# A survey of crystals that contain gallium for a chosen band gap

To find which of 12 crystals that contain gallium reaches a band gap of 1.42 eV within 0.10 eV, the candidates are calculated one after another with VASP 6.6.1 at the SCAN+rVV10 level.

The table below lists the volume per atom of each candidate, taken from earlier calculations.

| candidate | structure | volume per atom (Å³) |
|---|---|---|
| Ga4InSb4P | I-4 | 27.542 |
| GaInGe2Te6 | P312 | 30.938 |
| GaInO3 | Cmc2_1 | 12.245 |
| Al3GaSb4 | P-43m | 29.046 |
| GaAs | zinc blende | 22.495 |
| MgGaInS4 | R3m | 21.329 |
| GaAgTe2 | I-42d | 29.853 |
| MgGaInO4 | R3m | 11.532 |
| GaAu5P | P4/mmm | 17.153 |
| GaBiTeO6 | P312 | 12.747 |
| AgGaS2 | I-42d | 21.159 |
| GaInSbP | P3m1 | 26.962 |

Among crystals that contain gallium, earlier results indicate that a larger volume per atom mostly goes together with a smaller band gap, which served as a guide in selecting the next candidate.

MgGaInS4 is taken as the first candidate and yields 1.23 eV. Since the target is undershot, the next candidate is AgGaS2, whose volume per atom is smaller at 21.159 Å³, and it returns 1.45 eV. As this result meets the target within the tolerance, this crystal is the one being looked for, and the search was complete after two runs.